Which pressure gives SnP3 (R-3m) a lattice parameter a of 7.439 Å, within 0.008 Å? Calculations with PBE, carried out in CP2K, settle this. Runs can be carried out at 0, 2, 4 and 8 GPa, and at no other setting.

The initial run is made at 0 GPa and gives 7.490 Å. The value so far is too high. It is known that pressure usually shortens the lattice parameters. The next run therefore uses 4 GPa, which gives 7.392 Å. The last two runs define a straight line that meets the target at roughly 2.1 GPa. The setting 2 GPa lies closest to this. It gives 7.435 Å. The result lies within the tolerance. The setting 2 GPa gives 7.435 Å, which meets the target of 7.439 Å. In all, three runs were needed.